I am looking for the pressure at which the mean nearest-neighbour distance of SiO2 (P3_221) comes to 1.6280 Å (within 0.0010 Å), using PBE in GPAW 26.7.0. Runs are possible only at 0, 5, 10 and 20 GPa, so the answer has to come from these settings.

My first calculation was at 0 GPa. The result is 1.6361 Å. The value so far was too high. Since pressure usually brings the atoms closer together, I moved to 5 GPa, on the side this points to, and obtained 1.6302 Å. The direction was right, but the step was too short. The next run, further on at 20 GPa, gives 1.6167 Å. The runs at 5 GPa and 20 GPa lie on either side of the target. At 10 GPa, between the two, I get 1.6250 Å. No setting meets the tolerance. The target of 1.6280 Å lies between the results for 5 GPa and 10 GPa, which are neighbours among the available settings, but neither result is close enough. The closer of the two is 5 GPa, at 1.6302 Å. A straight line between the two results reaches the target at about 7.1 GPa.